**Biaxial strain in the (0001) plane as a means of setting the minimum direct gap of AlGa5N6 (P31m)**

At which biaxial strain in the (0001) plane does the minimum direct gap of AlGa5N6 (P31m) come to 1.64 eV, within 0.03 eV? This question is addressed by PBEsol calculations performed with Quantum ESPRESSO. The search is restricted to the discrete settings 0, +1.5, +3 and +4.5 %.

The first calculation, at 0 %, gives 2.25 eV.

With the extreme setting yielding an excessive value in the first run, the remaining candidates all lie on a single side. The subsequent calculation at +1.5 % returns 2.07 eV.

A linear estimate from the two latest runs gives approximately +5.1 %. Running at the nearest available setting, +4.5 %, yields 1.64 eV.

The result agrees with 1.64 eV to within the tolerance, so the search ends here, after three runs in total.